At which pressure does the mean nearest-neighbour distance of Si3N4 (I-43d) come to 1.7452 Å, within 0.0020 Å? This is determined here by calculations with PBE, carried out in VASP. Only the settings 0, 5, 10, 15 and 20 GPa were available for the runs.

At 0 GPa, the first calculation gives a value of 1.7558 Å.

At this point the result is too high. It is known that pressure usually brings the atoms closer together. This points the search toward 5 GPa, where the value is 1.7452 Å.

The result lies within the tolerance, and the search is complete after two runs.